## Selection from gold-doped crystals that contain silicon on the basis of change in volume per atom

Among 11 gold-doped crystals that contain silicon, the one with a change in volume per atom of 0.6 %, within 0.1 %, was sought. The change in volume per atom was calculated for one candidate at a time at the PBEsol level with VASP 6.6.1. For each candidate, the distance to the site's neighbours obtained in earlier calculations is summarized in the table below.

```
candidate   crystal structure                      defect  mean distance to neighbours (Å)
Pd4Pt2Si3                Amm2  Au-doped, cell of 36 atoms                           2.5067
CoNiSi4                  R-3m  Au-doped, cell of 24 atoms                           2.4943
SiC                    P6_3mc  Au-doped, cell of 32 atoms                           2.1184
HfNi2Si2               I4/mmm  Au-doped, cell of 25 atoms                           2.4001
Co2PdPtSi4                 Pm  Au-doped, cell of 32 atoms                           2.6182
MgZnSiO4                 Imma  Au-doped, cell of 28 atoms                           2.2323
NiPtIr2Si4                 Pm  Au-doped, cell of 32 atoms                           2.6299
Mn2SiS4                  Pnma  Au-doped, cell of 28 atoms                           2.6559
CoIrSi4                P4/mmm  Au-doped, cell of 24 atoms                           2.5406
Mg2SiGeO6                  R3  Au-doped, cell of 40 atoms                           2.2639
CoNi3Si8                Pm-3m  Au-doped, cell of 24 atoms                           2.4919
```

Among gold-doped crystals that contain silicon, a larger distance to the site's neighbours has been found in earlier results to go mostly with a smaller change in volume per atom, and the selection was guided accordingly. For Au-doped CoNiSi4, the first candidate, the change in volume per atom was calculated as 4.1 %. Since the value exceeded the target, Au-doped Mn2SiS4, with a larger distance to the site's neighbours of 2.6559 Å, was calculated next, yielding -0.1 %. According to a linear estimate, the target corresponded to a distance to the site's neighbours of about 2.6290 Å. The next candidate was Au-doped NiPtIr2Si4 (2.6299 Å), which gave 0.6 %. With this value, the crystal sought was found, and no further candidates were examined.